To find the pressure at which Na6CdSn2 (C2/m) has a mean nearest-neighbour distance of 2.9555 Å, within 0.0090 Å, a series of PET-OMat-S calculations was run in UPET. Runs can be performed at 0, 2, 4 and 6 GPa, and at no settings in between.

A first calculation at 0 GPa returns 3.0905 Å.

At this point the result is too high. It is known that pressure usually brings the atoms closer together. This points the search toward 4 GPa, where the value is 2.9556 Å.

The value is close enough to the target, and the search ends after two runs.